## Strain along [0001] under uniaxial stress as a means of setting the maximum zone-centre phonon frequency without LO shift of K2PdC2 (P-3m1)

We determine the strain along [0001] under uniaxial stress at which the maximum zone-centre phonon frequency without LO shift of K2PdC2 (P-3m1) reaches 1828 cm⁻¹ to within 2 cm⁻¹, using PBEsol calculations performed with VASP 6.6.1. Runs could be performed exclusively at 0, +0.5, +1 and +1.5 %, and no intermediate settings were considered.

We begin at +1 %, which gives 1803 cm⁻¹. The value lies below the target. To establish the direction of change, a second run at +0.5 % is made, giving 1815 cm⁻¹. A linear estimate from the last two runs gives about −0.04 %. The nearest setting that can be used is 0 %, yielding 1828 cm⁻¹. With 1828 cm⁻¹ at 0 %, the target of 1828 cm⁻¹ is reached after three runs.